Finding the strain along [100] under uniaxial stress for a target band gap in Sr2HfTiO6 (Amm2)

We look for the strain along [100] under uniaxial stress at which Sr2HfTiO6 (Amm2) has a band gap of 2.98 eV. A deviation of up to 0.01 eV is accepted. The calculations use r2SCAN in VASP. Calculations are available only at -2.4, -1.2, 0, +1.2 and +2.4 %.

The first setting tried is 0 %. The calculation gives 2.94 eV. This is too low. With one run, the right direction is unknown. The second run uses +2.4 %. Its result is 2.76 eV. The last step went the wrong way. The next run is at -2.4 %, on the other side. It gives 3.11 eV. Since the target lies between the results at -2.4 % and 0 %, the search moves to -1.2 %. This gives 3.01 eV. Settings -1.2 % and 0 % sit next to each other in the range. Their results bracket the target of 2.98 eV. Yet both are outside the tolerance. We report -1.2 % as the closest, with 3.01 eV. A linear estimate between them gives about -0.7 %.

Here is the complete list of runs described above. They appear in the order in which they were carried out.

```
strain (%)  band gap (eV)
0                    2.94
2.4                  2.76
-2.4                 3.11
-1.2                 3.01
```